Finding the pressure that gives ZrTiGe2O6 (P4/mmm) the wanted lattice parameter c

The goal is a lattice parameter c of 7.953 Å for ZrTiGe2O6 (P4/mmm), within 0.006 Å. We vary the pressure and calculate each setting with SevenNet-0 in SevenNet. Only 0, 2, 4, 6 and 8 GPa are available as settings for the runs.

Starting at 0 GPa, we obtain 8.017 Å. The current value is too high. Physics tells us that pressure usually shortens the lattice parameters. On that basis we pick 4 GPa next and get 7.953 Å. That is close enough to the target of 7.953 Å, and the search ends.